Sought: the pressure at which AlIr (CsCl type) has a density of 13.40 g/cm³, within 0.02 g/cm³. Calculations with PBE in ABINIT. Runs are possible only at 0, 2.5, 5 and 7.5 GPa.

Starting at 0 GPa, the result is 13.27 g/cm³. The result is too low, and pressure raises the density. The search therefore continues with 2.5 GPa, giving 13.41 g/cm³.

That matches 13.40 g/cm³ within tolerance, and the search stops here, after two runs. The setting for exactly 13.40 g/cm³, interpolated between runs, is about 2.32 GPa.